At which shear strain between [100] and [010] does BaAg2SnS4 (I222) reach a mean nearest-neighbour distance of 2.555 Å, within 0.001 Å? We settle this with CHGNet 0.3.0 calculations done in the chgnet package. The available settings are 0, +2.25, +4.5 and +6.75 %, and any answer must come from this list.

At +4.5 %, the starting point, the result is 2.547 Å. The result falls short of the target, but one run alone cannot show which way to move. We therefore ran 0 %, which gives 2.555 Å. That meets the target of 2.555 Å within the tolerance, which ends the search after two runs.